The question was which of 10 crystals that contain manganese had a mean nearest-neighbour distance of 2.5157 Å, within 0.0200 Å. The mean nearest-neighbour distance was calculated for one candidate at a time with MACE-MPA-0 in MACE. Below, the already known mean atomic mass is listed for every candidate.

```
candidate       structure  mean atomic mass (u)
MnCo7                Pmm2                  58.4
MnFeNi5Pt            Immm                  74.9
MnFeCo3Ni3           R-3m                  58.0
HfMnO3                R3c                  56.3
RbMnCuN2            P-4m2                  46.4
MnCd3Te4             Pmm2                 112.8
MnCo2Pb           Heusler                  95.0
MnCoSi       half-Heusler                  47.3
Mn3CuAu2Sn2          Amm2                 107.5
Mn3FeSi4               R3                  41.6
```

Among crystals that contain manganese, a higher mean atomic mass had mostly gone with a larger mean nearest-neighbour distance in earlier results. The choice was guided by this.

First, MnCo2Pb was taken, giving a mean nearest-neighbour distance of 2.6605 Å.

The value lay above the target, so MnFeNi5Pt, with a lower mean atomic mass (74.9 u), followed. It gave 2.5263 Å.

This crystal matched the target of 2.5157 Å, and the search was ended after two runs.